## Locating a chosen Young's modulus among crystals that contain yttrium

Calculations with PET-MAD-S 1.6, carried out in UPET for one candidate after another, are used to find which of 9 crystals that contain yttrium has a Young's modulus of 80.87 GPa within 10.00 GPa.

The table that follows lists the mean nearest-neighbour distance of each candidate, taken from earlier calculations.

| candidate | structure | mean nearest-neighbour distance (Å) |
|---|---|---|
| YB6 | Pm-3m | 1.81 |
| Y3CuN | Pm-3m | 2.56 |
| YSc4N5 | C2/m | 2.22 |
| Y4Mg2GeSb3 | Amm2 | 2.97 |
| YSc5N6 | C2/m | 2.21 |
| YGaIn2N4 | P3m1 | 2.10 |
| YMgAg | P-62m | 2.93 |
| Y2ScInN4 | Cm | 2.32 |
| YPdGe | half-Heusler | 2.77 |

In the search that follows, one guide is the trend seen earlier for crystals that contain yttrium: where the mean nearest-neighbour distance is larger, the Young's modulus is mostly lower. The first candidate is Y3CuN, whose Young's modulus comes out at 128.17 GPa. Since the value exceeds the target, the search moves to YPdGe, whose mean nearest-neighbour distance of 2.77 Å is larger. Its result is 82.53 GPa. This crystal is the one sought, and the search ends after two runs.